Calculations with PBE in VASP are used to find which of 9 crystals of space group Amm2 that contain boron has a Fermi velocity of 3.0 ×10⁵ m/s. Candidates are taken one by one, and a deviation of up to 0.1 ×10⁵ m/s is accepted.

The volume per atom of each candidate is known from earlier calculations:

| candidate | volume per atom (Å³) |
|---|---|
| MnFeB2 | 8.18 |
| FeNiB2 | 8.01 |
| CoNiB2 | 7.94 |
| FeCoB2 | 7.87 |
| TaNbB2 | 11.47 |
| CrCoB2 | 8.14 |
| FePtB2 | 9.48 |
| MnCoB2 | 8.06 |
| FePdB2 | 9.31 |

For crystals of space group Amm2 that contain boron, earlier results show that the Fermi velocity is mostly higher where the volume per atom is larger. This helps in choosing which candidate to try. The first calculation, for TaNbB2, gives 5.8 ×10⁵ m/s. Too high. The search moves to a smaller volume per atom and takes MnFeB2 (8.18 Å³). Its result is 3.0 ×10⁵ m/s. The result meets the target value 3.0 ×10⁵ m/s. This crystal is the one sought, found after two runs.